Matching a wanted maximum gap near the Fermi level across point defects in crystals that contain germanium

Which of 11 point defects in crystals that contain germanium has a maximum gap near the Fermi level of 2.058 eV, within 0.080 eV? We calculate the maximum gap near the Fermi level for one candidate at a time, with PBEsol in GPAW 26.7.0. Here is the change in volume per atom of each candidate, as known from earlier calculations.

```
candidate  crystal structure                                                              defect  change in volume (%)
Sr3Ge2As4             P2_1/c                                           S-doped, cell of 36 atoms                 −0.77
Si2GeSnO8               Immm                                                              25% Al                  1.81
Si9Ge5                   R3m                                          As-doped, cell of 42 atoms                 −0.11
SiGe                    C2/m                                           P-doped, cell of 32 atoms                 −0.55
GeTe                     R3m  Sb-doped, +1% biaxial strain in the (0001) plane, cell of 32 atoms                 −1.17
Ge3N4                 P6_3/m                                                            16.7% Al                  0.61
Si3Ge                  P-4m2                                           P-doped, cell of 32 atoms                 −1.21
GeS                     Pnma                                          As-doped, cell of 32 atoms                  0.01
BeGeP2                 I-42d                                          Li-doped, cell of 32 atoms                  1.46
Si3Ge3N8                  Cc                                           O-doped, cell of 28 atoms                  1.36
SiGeO4                  Cmmm                                           F-doped, cell of 24 atoms                  4.10
```

We draw on earlier results for point defects in crystals that contain germanium. In these, a larger change in volume per atom mostly means a larger maximum gap near the Fermi level. That steers the choice.

As-doped Si9Ge5 goes first. It gives 0.392 eV. The value falls short. We choose Si2GeSnO8 with 25% Al, whose change in volume per atom of 1.81 % is larger. The calculation yields 2.508 eV. A straight line through the two latest results points to a change in volume per atom near 1.40 %. The remaining candidate closest to this is O-doped Si3Ge3N8 (1.36 %). The calculation yields 2.060 eV. This is within the tolerance of the target, and the search stops after three runs.